**A crystal of required bulk modulus, sought among crystals of the Cu3Au type**

This entry seeks a crystal with a bulk modulus of 210.37 GPa, within 5.00 GPa, among 10 crystals of the Cu3Au type. Each candidate is calculated in turn with EAM, using LAMMPS.

The volume per atom of each candidate is known from earlier calculations and is listed below.

| candidate | volume per atom (Å³) |
|---|---|
| NiCu3 | 11.61 |
| NiAu3 | 15.59 |
| CoCu3 | 11.64 |
| Ni3Pt | 11.45 |
| Al3Ag | 16.70 |
| Cu3Pt | 11.80 |
| Ti3Ag | 17.99 |
| AlAg3 | 16.86 |
| NiPt3 | 13.87 |
| NiAg3 | 15.86 |

Among crystals of the Cu3Au type, a larger volume per atom has mostly gone with a lower bulk modulus in earlier results, and the choice is guided by this.

NiAg3 is taken first. Its bulk modulus is 118.35 GPa. With the result below the target, NiCu3 follows, having a volume per atom of 11.61 Å³, which is smaller. Its result is 132.58 GPa. The result falls short of the target. The next candidate is therefore Ni3Pt, whose volume per atom is smaller at 11.45 Å³, and it yields 211.05 GPa. This crystal meets the target within the tolerance and is the one sought, found after three runs.